This memo sets out a search among 9 crystals of the Cu3Au type that contain silver for a Debye temperature of 213.8 K within 9.0 K, calculating one candidate at a time with PET-OMat-S in UPET.

For each candidate, the mean nearest-neighbour distance from previous calculations is tabulated below.

| candidate | mean nearest-neighbour distance (Å) |
|---|---|
| Cu3Ag | 2.660 |
| AgMo3 | 2.823 |
| AgRu3 | 2.745 |
| AgRh3 | 2.760 |
| HfAg3 | 2.997 |
| NiAg3 | 2.826 |
| CuAg3 | 2.850 |
| Fe3Ag | 2.666 |
| AgAu3 | 2.935 |

Past results for crystals of the Cu3Au type that contain silver suggest that a larger mean nearest-neighbour distance mostly means a lower Debye temperature, and this is used to guide the search.

The first calculation, for AgMo3, yields 375.4 K. Being too high, this points towards a larger mean nearest-neighbour distance. The candidate AgAu3, with a mean nearest-neighbour distance of 2.935 Å, gives 134.6 K. Next comes CuAg3, chosen for its smaller mean nearest-neighbour distance of 2.850 Å because the last result was too low, and it yields 212.0 K. This crystal fits the target, and the search stops here.